### Strain along [001] under uniaxial stress required for a given effective hole mass of Pb2P2S7 (C2)

The aim is to find the strain along [001] under uniaxial stress at which Pb2P2S7 (C2) has an effective hole mass of 1.088 mₑ, within 0.010 mₑ. The effective hole mass is calculated with PBEsol in GPAW. Only the settings -1, -0.5, 0, +0.5 and +1 % are accessible to the calculations.

Run 1 is made at +1 %. Result: 1.228 mₑ. The first run used the outermost setting and gave a value that is too high. Only settings on one side remain, so the next run uses +0.5 %. It gives 1.159 mₑ. A straight line through the last two runs reaches the target at about -0.01 %. The nearest available setting is 0 %, which gives 1.095 mₑ. With this result inside the tolerance of the target, the search is complete.